### Screening crystals that contain gallium for a target effective hole mass

Among 10 crystals that contain gallium, I look for one whose effective hole mass is 0.53 mₑ within 0.02 mₑ. Each candidate gets its own PW91 calculation in FLEUR. For the structures, I used the result of a relaxation with PBEsol done before these runs.

Earlier calculations provide the minimum direct gap for all candidates, as follows.

| candidate | minimum direct gap (eV) |
|---|---|
| GaP (zinc blende) | 1.836 |
| GaAlN2 (P-4m2) | 2.863 |
| YGaN2 (R-3m) | 1.959 |
| GaInAg2O4 (P2/m) | 0.479 |
| YGaN2 (P-3m1) | 0.668 |
| AlGa2As3 (I-4m2) | 0.839 |
| GaP (wurtzite) | 1.374 |
| GaAs (zinc blende) | 0.432 |
| GaInN2 (P3m1) | 0.360 |
| AlGa2Sb3 (I-4m2) | 0.344 |

For crystals that contain gallium, earlier results link a larger minimum direct gap to a larger effective hole mass in most cases. I pick candidates with this in mind.

The first candidate is GaP (zinc blende), with an effective hole mass of 0.21 mₑ. The result is below the target. Next is GaAlN2, with a larger minimum direct gap of 2.863 eV, which gives 0.52 mₑ. This crystal meets the target, and I end the search.